Among 9 crystals of space group P-6m2, we want one whose elastic constant C33 comes to 142.55 GPa, within 30.00 GPa. The calculations use MACE-MPA-0 in MACE, one candidate at a time.

Each candidate's mean nearest-neighbour distance is known from earlier calculations, as shown in this table:

```json
[
  {"candidate": "VCrMo2N4", "mean nearest-neighbour distance (Å)": 2.0902},
  {"candidate": "TiCo4W", "mean nearest-neighbour distance (Å)": 2.4626},
  {"candidate": "Mg14InSb", "mean nearest-neighbour distance (Å)": 3.1606},
  {"candidate": "Tl3ICl2", "mean nearest-neighbour distance (Å)": 3.3422},
  {"candidate": "Nb4VC2N3", "mean nearest-neighbour distance (Å)": 2.2020},
  {"candidate": "Y2AgAuO4", "mean nearest-neighbour distance (Å)": 2.1213},
  {"candidate": "WMo3N4", "mean nearest-neighbour distance (Å)": 2.1594},
  {"candidate": "Y2Se2S", "mean nearest-neighbour distance (Å)": 2.7904},
  {"candidate": "Mn4Bi3As", "mean nearest-neighbour distance (Å)": 2.7378}
]
```

Earlier results tell us something useful about crystals of space group P-6m2: when the mean nearest-neighbour distance is larger, the elastic constant C33 is mostly lower. This guides which candidate we pick.

1. Our first candidate, WMo3N4, gives 870.77 GPa.
2. We are above the target, which points to a larger mean nearest-neighbour distance. The next candidate is Mg14InSb, with a mean nearest-neighbour distance of 3.1606 Å, and it gives 66.57 GPa.
3. That is too low, so next we try a crystal with a smaller mean nearest-neighbour distance: Y2Se2S, whose mean nearest-neighbour distance is 2.7904 Å. It gives 124.11 GPa.

This crystal meets the target of 142.55 GPa, so no more candidates need to be checked. In total the search took three runs.